The task was to identify, among 9 films with (001) faces, a crystal with an ionisation energy of 7.4 eV ± 0.1 eV. I calculated candidates one by one using HSEsol in VASP. The geometries come from a prior relaxation with r2SCAN. For each candidate, the band gap from earlier calculations is as follows.

```
candidate    crystal structure    film  band gap (eV)
YbS(001)             rock salt  17.0 Å          2.718
ScGaO3(001)               Pnma  10.0 Å          4.407
Ta2O5(001)                C2/c   8.0 Å          4.390
BeO(001)              P4_2/mnm   8.1 Å          7.006
TiO2(001)                 Pnma   4.5 Å          3.637
MgTe(001)            rock salt   9.0 Å          1.138
YWN3(001)                 C2/c  11.6 Å          2.571
MgZnO2(001)           I4_1/amd  10.6 Å          2.951
CaTiO3(001)               Pnma   8.0 Å          3.706
```

For films with (001) faces, earlier results show that a larger band gap mostly goes with a higher ionisation energy, and I choose the next candidate on that basis.

I started with MgTe(001) and obtained 5.5 eV. Since the value falls short of the target, I took TiO2(001), whose band gap is larger at 3.637 eV. The result was 7.4 eV. With this result inside the tolerance, I have found the crystal, after two runs.